For Si (diamond), the strain along [111] under uniaxial stress is sought at which the volume per atom comes to 20.322 Å³ (within 0.020 Å³). Calculations with r2SCAN in GPAW 26.7.0 were used for this. Calculations can be carried out at -0.8, 0, +0.8 and +1.6 % only.

At -0.8 %, a value of 20.121 Å³ is obtained. The value so far is too low. Since stretching a crystal usually gives it more volume, the next run uses +0.8 %, which gives 20.333 Å³. This falls within the tolerance, so the search is complete after two runs.